The task: find, among 10 crystals of space group Imm2, a crystal whose Debye temperature equals 536.8 K to within 20.0 K. MACE-MPA-0 calculations in MACE handle one candidate at a time. The table below lists the mean nearest-neighbour distance for each candidate, taken from earlier calculations.

```json
[
  {"candidate": "MnCd4Te5", "mean nearest-neighbour distance (Å)": 2.8311},
  {"candidate": "CoCu3", "mean nearest-neighbour distance (Å)": 2.4969},
  {"candidate": "CaZn6O7", "mean nearest-neighbour distance (Å)": 2.0206},
  {"candidate": "TiNiS2", "mean nearest-neighbour distance (Å)": 2.3075},
  {"candidate": "CaMg3CdO5", "mean nearest-neighbour distance (Å)": 2.1826},
  {"candidate": "HfTiPb2O6", "mean nearest-neighbour distance (Å)": 2.0500},
  {"candidate": "Ga2In3SbAs4", "mean nearest-neighbour distance (Å)": 2.6087},
  {"candidate": "TiTaNbC3", "mean nearest-neighbour distance (Å)": 2.2000},
  {"candidate": "Ga5Sb4As", "mean nearest-neighbour distance (Å)": 2.6122},
  {"candidate": "ScTa2VO8", "mean nearest-neighbour distance (Å)": 1.9972}
]
```

Among crystals of space group Imm2, a larger mean nearest-neighbour distance mostly goes with a lower Debye temperature, according to earlier results. This guides our choice of candidates. CaZn6O7 comes first. Its Debye temperature is 370.2 K. Too low, so we turn to a smaller mean nearest-neighbour distance and pick ScTa2VO8 (1.9972 Å). The result is 528.5 K. The result satisfies the target 536.8 K, so the search ends here. It takes two runs.